Using MACE with MACE-MPA-0, the change in volume per atom is calculated for candidates from 14 silver-doped crystals, one at a time, until one reaches -2.146 % within 0.200 %. Earlier calculations give the following values of distance to the site's neighbours for the candidates.

```
candidate,crystal structure,defect,mean distance to neighbours (Å)
HfSiO4,Cmmm,"Ag-doped, cell of 24 atoms",2.167
MgSe,wurtzite,"Ag-doped, cell of 48 atoms",2.698
MgTi2O5,Cmcm,"Ag-doped, cell of 48 atoms",2.309
Zr2Pt2SiGe,R3m,"Ag-doped, cell of 24 atoms",2.688
Cu3Pd,Cu3Au type,"Ag-doped, cell of 32 atoms",2.661
CdGeAs2,I-42d,"Ag-doped, cell of 40 atoms",2.590
Al5Ni2,P6_3/mmc,"Ag-doped, cell of 28 atoms",2.600
PdPtSi,half-Heusler,"Ag-doped, cell of 24 atoms",2.543
TiZnGa2,P4/mmm,"Ag-doped, cell of 32 atoms",2.812
MgPb2Te2Se,P3m1,"Ag-doped, cell of 24 atoms",3.126
ZnTe,wurtzite,"Ag-doped, cell of 36 atoms",2.782
Sr2MgSO6,Fm-3m,"Ag-doped, cell of 40 atoms",2.245
Al2Pt,antifluorite,"Ag-doped, cell of 24 atoms",2.670
PdPb2,I4/mcm,"Ag-doped, cell of 24 atoms",3.060
```

The choice is guided by earlier results for silver-doped crystals, in which a larger distance to the site's neighbours usually accompanies a smaller change in volume per atom.

The first candidate is Ag-doped ZnTe, whose change in volume per atom comes out at 1.093 %.

The result lies above the target. The next choice, Ag-doped PdPb2, has a larger distance to the site's neighbours of 3.060 Å and gives 1.144 %.

The rule of thumb fails for Ag-doped PdPb2, whose result lies further from the target, so the distance to the site's neighbours cannot be all that matters. The search continues from here. Since the result is above the target, Ag-doped MgPb2Te2Se is chosen next for its larger distance to the site's neighbours of 3.126 Å. Its result is -2.165 %.

The result is within tolerance of the target, which identifies this as the crystal sought.